Which biaxial strain in the (100) plane gives TiNbSi2Ge2 (C2) an in-plane stress of 2.48 GPa within 0.50 GPa? Runs with PBE in VASP answer this. The available settings are limited to -1.6, -0.8, +0.8 and +1.6 %.

Starting at −0.8 %, the result is −2.72 GPa.

It is known that more stretching needs more tensile stress. With the value too low, this favours +1.6 %, which gives 4.84 GPa.

A straight line through the last two results points to about +0.85 %. The nearest setting, +0.8 %, gives 2.51 GPa.

That matches 2.48 GPa within tolerance, and the search stops here, after three runs.